The target was a volume per atom of 19.00 Å³, within 0.70 Å³, among 13 crystals that contain lutetium. Calculations used revTPSS in VASP 6.6.1, one candidate at a time. For all candidates, the mean atomic mass was known beforehand:

| candidate | mean atomic mass (u) |
|---|---|
| LaLuO3 (cubic perovskite) | 72.4 |
| LuB6 (Pm-3m) | 34.3 |
| Lu4Sb3P (Pm-3m) | 137.0 |
| Lu4Bi3P (Pm-3m) | 169.7 |
| LuTe (rock salt) | 151.3 |
| LaLuO3 (P3m1) | 72.4 |
| LuAgS2 (R-3m) | 86.7 |
| LuYAl2O6 (Fm-3m) | 41.4 |
| LaLuAl2O6 (Imm2) | 46.4 |
| LaLuAl2O6 (P-3m1) | 46.4 |
| LuNbO4 (P-4m2) | 55.3 |
| LuS (rock salt) | 103.5 |
| CsLuS2 (R-3m) | 93.0 |

The search drew on earlier results for crystals that contain lutetium, in which a higher mean atomic mass mostly coincided with a larger volume per atom.

First, LuNbO4 was calculated. Its volume per atom came out as 10.88 Å³.

Below target, so the search moved to a higher mean atomic mass: LuS (103.5 u) gave 19.12 Å³.

It matched 19.00 Å³ within the tolerance, which identified it as the crystal looked for. The search took two runs.